Objective: the biaxial strain in the (0001) plane at which HfSnSe4 (P-3m1) has a minimum direct gap of 1.31 eV, to within 0.01 eV. Method: r2SCAN+D3(BJ) as implemented in VASP. Calculations are available only at the following settings: -1, 0, +1 and +2 %.

At +2 %, the initial calculation yields 1.42 eV. An extreme setting was tried first. Its result was too high, which leaves only the settings on one side of it. Of these, 0 % is run next and gives 1.36 eV. Taking the last two results as linear gives about -1.7 % for the target. The nearest available setting is -1 %, with 1.32 eV. As this is within tolerance of the target value, no further runs are needed.